Effective hole mass across crystals that contain phosphorus: locating a target value

Among 13 crystals that contain phosphorus, we seek one whose effective hole mass is 0.067 mₑ within 0.010 mₑ, calculating candidates one by one with PBEsol in Quantum ESPRESSO 7.5. The following table collects the band gap of each candidate from earlier calculations.

\begin{tabular}{lr}
\hline
candidate & band gap (eV) \\
\hline
Al6As5P (P3m1) & 1.3 \\
Ca4AsPO (P4/mmm) & 1.1 \\
Al2GaSb2P (Imm2) & 0.4 \\
AlGaIn2AsP3 (Amm2) & 0.7 \\
AlIn4SbAs2P2 (C2) & 0.3 \\
Ca6AsPN2 (Pmn2\_1) & 1.0 \\
Al6Sb5P (Pmm2) & 0.6 \\
In6AsP5 (P-4m2) & 0.4 \\
Al2GaSb2P (Cm) & 0.7 \\
Ga3In2As3P2 (Cm) & 0.4 \\
Ga8As5P3 (P2) & 0.9 \\
Al3P2N (I-4m2) & 0.8 \\
Ga3InP4 (P3m1) & 0.8 \\
\hline
\end{tabular}

Among crystals that contain phosphorus, a larger band gap mostly goes with a larger effective hole mass, according to earlier results. The search uses this trend to pick the next candidate.

For Al6As5P, the first candidate, the result is 0.256 mₑ. This is too high, so a crystal with a smaller band gap is next: Al3P2N, with 0.8 eV. It gives 0.368 mₑ. With Al3P2N, the result moved the wrong way, a sign that the band gap does not determine everything. The search proceeds nonetheless. A value that is too high calls for a smaller band gap, so AlIn4SbAs2P2, whose band gap is 0.3 eV, is calculated next, giving 0.071 mₑ. With this result the crystal sought is found, and no further candidates are examined.